Calculations with PBEsol in Quantum ESPRESSO 7.5 were used to determine the pressure at which the volume per atom of FeB4 (Pnnm) reaches 7.020 Å³, within 0.010 Å³. No settings other than 0, 2.5, 5, 7.5 and 10 GPa were considered in the calculations.

First, a run at 2.5 GPa is performed, giving 6.964 Å³. The next run used 0 GPa, which gave 7.024 Å³. This setting was chosen on the side indicated by physics, since pressure lowers the volume per atom and the preceding value was too low.

This value lies within the tolerance, so the search was concluded after two runs. By interpolation between the runs, a value of exactly 7.020 Å³ corresponds to about 0.17 GPa.